At what pressure does the volume per atom of Na2MgC2O6 (R-3) come to 9.88 Å³, within a tolerance of 0.05 Å³? Calculations with PBE in VASP 6.6.1 are used to find out. Calculations for this entry are available only at 0, 2.5, 5 and 7.5 GPa.

Starting at 0 GPa, the calculation gives 10.86 Å³. So far the result is too high. It is known that pressure lowers the volume per atom, so 5 GPa is the natural next step, and it gives 10.16 Å³. Taking a straight line through the previous two runs, the target falls at about 7.0 GPa, and the closest setting that can be used, 7.5 GPa, produces 9.89 Å³. With this the result falls inside the tolerance, so no further runs are needed.